This section searches 13 crystals of three elements for a minimum direct gap of 3.614 eV, with a tolerance of 0.100 eV. We compute the minimum direct gap of one candidate after another with LDA in VASP 6.6.1.

Earlier calculations give the formation energy of each candidate, as the following table lists.

```
candidate  structure  formation energy (eV/atom)
BeCd2Se3          Cc                      -0.606
Sc2GaN3       I4/mmm                      -1.610
Li2CN2        I4/mmm                      -0.850
Si2SnO6           C2                      -2.620
Al2SbAs         P3m1                      -0.258
ScInN2      I4_1/amd                      -1.115
SiGeS4         P-4m2                      -0.528
MgZnO2        P4/mmm                      -2.383
WTeS          P6_3mc                      -0.499
Li2HfO3         C2/m                      -3.170
MgZnTe2         P3m1                      -0.591
CdPbS2          P3m1                      -0.476
Al3AsP2         P3m1                      -0.553
```

The choice of the next candidate follows a trend seen in earlier results for crystals of three elements: a higher formation energy mostly comes with a smaller minimum direct gap.

For CdPbS2, our first candidate, the calculation yields 1.702 eV.

Since the result falls short of the target, the next candidate has a lower formation energy. We take Sc2GaN3 (-1.610 eV/atom) and find 0.283 eV.

Contrary to the rule of thumb, Sc2GaN3 takes us further from the target. The formation energy alone does not decide the outcome, and the search goes on. We are below the target and move to Li2HfO3, whose formation energy of -3.170 eV/atom is lower. This gives 4.564 eV.

A straight line through the last two results puts the target at a formation energy of about -2.824 eV/atom. Among the remaining candidates, Si2SnO6 comes nearest (-2.620 eV/atom), and it gives 3.551 eV.

The crystal therefore satisfies the condition, and the search stops here.